The task is to determine the strain along [110] under uniaxial stress that brings the mean nearest-neighbour distance of Al2CoRu (P4/mmm) to 2.5237 Å, allowing a deviation of 0.0007 Å. Each run is a PBEsol calculation in GPAW 26.7.0. Consider only -1, 0, +1 and +2 %, since runs at any other setting are not possible here.

At +2 %, the calculation yields 2.5321 Å. The current result is too high. It is known that stretching a crystal usually moves its atoms apart. The search therefore moves to 0 %, which gives 2.5252 Å. The change was in the right direction but insufficient. Continuing to -1 % gives 2.5218 Å. Result. Between -1 % and 0 % there is no further setting, and the target 2.5237 Å lies between their results. Neither is within the tolerance. The best available choice is 0 %, which gives 2.5252 Å. Interpolating linearly, the target corresponds to about -0.4 %.

For reference, every run is collected in the following table, in order of execution.

| strain (%) | mean nearest-neighbour distance (Å) |
|---|---|
| 2 | 2.5321 |
| 0 | 2.5252 |
| -1 | 2.5218 |